The question here is which of the 15 crystals that contain bismuth comes to a band gap of 1.040 eV, to within 0.200 eV. Calculations are done one candidate at a time, with SCAN in GPAW. All structures were relaxed with r2SCAN in an earlier step, and were not relaxed again for these calculations. Each candidate's mean atomic mass, known in advance, is as follows.

| candidate | mean atomic mass (u) |
|---|---|
| Cs3BiAs2F18 (P-3) | 45.8 |
| NbRuBi (half-Heusler) | 134.3 |
| CsBiF6 (R-3) | 57.0 |
| Li6BiSb (P4/mmm) | 46.5 |
| SrBi2O6 (P-31m) | 66.8 |
| RbBiF4 (R-3m) | 61.7 |
| NaBiF4 (R-3m) | 51.3 |
| ScAlBi2O6 (P4/mmm) | 58.6 |
| Sc2NbPb4BiO12 (Pmm2) | 70.6 |
| LaAl2BiO6 (P-3m1) | 49.8 |
| Ba4BiSb (P4/mmm) | 146.7 |
| LuPtBi (half-Heusler) | 193.0 |
| LuPdBi (half-Heusler) | 163.5 |
| Cs3Bi2AsF18 (P-3) | 51.4 |
| KBiF4 (R-3m) | 54.0 |

The choice was guided by earlier results for crystals that contain bismuth: where the mean atomic mass is higher, the band gap is mostly smaller.

A first calculation for NaBiF4 returns 4.776 eV.

To bring the value down, a candidate with a higher mean atomic mass is needed. Ba4BiSb, whose mean atomic mass is 146.7 u, gives 0.000 eV.

On a linear estimate the target corresponds to a mean atomic mass of about 125.9 u. Among those left, NbRuBi lies closest with 134.3 u. Its result is 0.666 eV.

With the result too low, the next choice is Sc2NbPb4BiO12, which has a lower mean atomic mass (70.6 u). The calculation gives 1.131 eV.

This crystal meets the target within the tolerance, and the search finished after four runs.